## Identification of a crystal with a specified shear modulus among crystals of space group Cm

The task was to find which of 9 crystals of space group Cm has a shear modulus of 15.4 GPa, within 2.0 GPa. The shear modulus was calculated for one candidate at a time with PBEsol in VASP.

Previously calculated volumes per atom of the candidates are listed below.

\begin{tabular}{lr}
\hline
candidate & volume per atom (Å³) \\
\hline
MgGeO3 & 10.82 \\
Ga5Sb4As & 27.31 \\
AlGa2B3N6 & 8.43 \\
Al3SbAsP & 23.96 \\
In3SbAsP & 29.21 \\
Cd2MoSiO7 & 13.73 \\
Ga3SbAsP & 23.53 \\
ZnCd2HgTe4 & 32.63 \\
Mg2SeS & 24.26 \\
\hline
\end{tabular}

Earlier results for crystals of space group Cm showed that those with a larger volume per atom mostly had a lower shear modulus. This trend was used to choose the next candidate. The first candidate was MgGeO3, with a shear modulus of 57.4 GPa. To bring the value down, a larger volume per atom was needed. Ga3SbAsP, at 23.53 Å³, was calculated and returned 41.0 GPa. Too high. The next candidate, In3SbAsP, had a larger volume per atom (29.21 Å³) and gave 25.7 GPa. Since the value exceeded the target, ZnCd2HgTe4 was chosen for its larger volume per atom of 32.63 Å³. The result was 16.0 GPa. The requirement was met, and no further crystals were examined.